For CdSnF6 (R-3), the biaxial strain in the (0001) plane is sought at which the volume per atom comes to 15.413 Å³, with a tolerance of 0.040 Å³. The runs are PBEsol calculations performed in GPAW. The set of settings at which runs are possible is limited to -1.2, 0, +1.2 and +2.4 %.

At 0 %, the first calculation yields 15.189 Å³. The current value is too low. It is known that stretching a crystal usually gives it more volume. The search therefore moves to +2.4 %, which yields 15.669 Å³.

From a linear estimate based on the last two runs, the target lies at about +1.1 %. The next run is therefore made at +1.2 %, the nearest available setting, and gives 15.432 Å³. Since this is within the tolerance, the search terminates here, having required three runs.